### A target maximum zone-centre phonon frequency without LO shift among crystals of space group R3m

The workflow calculates the maximum zone-centre phonon frequency without LO shift of 9 crystals of space group R3m, one at a time. It stops when a result lies within 20.0 cm⁻¹ of 693.1 cm⁻¹. The calculations use PBEsol in the unnamed plane-wave code. The table below gives the known bulk modulus of each candidate. The values are taken from earlier calculations.

```
candidate    bulk modulus (GPa)
TaWC                     293.03
CuGeAsS                   78.35
VWN                      315.73
ZrTiVC2                  165.61
CuGeAsTe                  64.44
CuGeAsSe                  72.19
Cs2TiBr3Cl3               11.16
CaB3C3                   142.43
Ga2In5P7                  70.23
```

In earlier results for crystals of space group R3m, the bulk modulus and the maximum zone-centre phonon frequency without LO shift mostly rise together. Candidates with a higher bulk modulus are therefore expected to have a higher maximum zone-centre phonon frequency without LO shift. This guides the choice.

Candidate one is Ga2In5P7. It yields 362.8 cm⁻¹.

This result is too low. The next candidate therefore has a higher bulk modulus. It is ZrTiVC2, with a bulk modulus of 165.61 GPa. Its result is 658.9 cm⁻¹.

The value is too low. TaWC is calculated next, because its bulk modulus of 293.03 GPa is higher. The result is 694.0 cm⁻¹.

This crystal is the one that was looked for. The search ends here.